# Screening crystals of space group P-43m by elastic constant C12

The question is which of 9 crystals of space group P-43m comes within 3 GPa of an elastic constant C12 of 57 GPa. Calculations with MACE-MPA-0 in MACE 0.3.16 check one candidate at a time.

From earlier calculations, the candidates have the following mean nearest-neighbour distances:

| candidate | mean nearest-neighbour distance (Å) |
|---|---|
| Ge4SnPb3 | 2.71 |
| Na3CuI4 | 2.83 |
| La4MgP4O | 2.40 |
| Na3LiCl4 | 2.55 |
| InB3P4 | 2.10 |
| Zr3TiSe8 | 2.61 |
| Na3CuBr4 | 2.64 |
| Zn3Sb2P4 | 2.58 |
| Si3SnC4 | 1.95 |

Among crystals of space group P-43m, earlier results show that a larger mean nearest-neighbour distance mostly goes with a lower elastic constant C12. This guides the choice. The first candidate is InB3P4, with an elastic constant C12 of 93 GPa. The result exceeds the target. We move to a larger mean nearest-neighbour distance and pick Na3LiCl4 (2.55 Å), which gives 18 GPa. A linear estimate points to a mean nearest-neighbour distance of roughly 2.32 Å. The closest remaining candidate is La4MgP4O, with 2.40 Å. It yields 57 GPa. This crystal is the one the search looks for, and the search ends after three runs.